I look among 15 crystals of four elements for one with a mean nearest-neighbour distance of 2.5755 Å within 0.0200 Å, calculating each candidate in turn with PBE in VASP.

I already have the mean atomic mass for every candidate, as listed here.

```
candidate            mean atomic mass (u)
In3Au7Sn2Bi3 (P3m1)                 172.5
CrInCN (P4/mmm)                      48.2
Ga2B2Sb3P (Fmm2)                     69.7
Zn6TeSO4 (Cm)                        51.3
HfSiSn2O8 (P-1)                      47.7
Sr2MgTeO6 (Fm-3m)                    42.3
AlGaSbP3 (Imm2)                      51.9
HfVMoSi6 (P2)                        54.9
FeBiSO2 (P4mm)                       65.8
Ta3Nb3C5N (C2)                       74.6
AlCuPtRu2 (I4mm)                     97.5
AlInFe2Cu2 (P-6m2)                   63.4
GaIn4As4P (Cm)                       86.0
Sr2LaBiO6 (P4/mmm)                   61.9
GeSnSb4Se8 (P1)                      93.6
```

Among crystals of four elements, those with a higher mean atomic mass have mostly shown a larger mean nearest-neighbour distance in earlier results. I relied on this when selecting candidates.

My first calculation is for In3Au7Sn2Bi3 and gives 2.8994 Å.

To bring the value down, I pick AlCuPtRu2, with a lower mean atomic mass (97.5 u), and get 2.5752 Å.

This is the crystal I was looking for.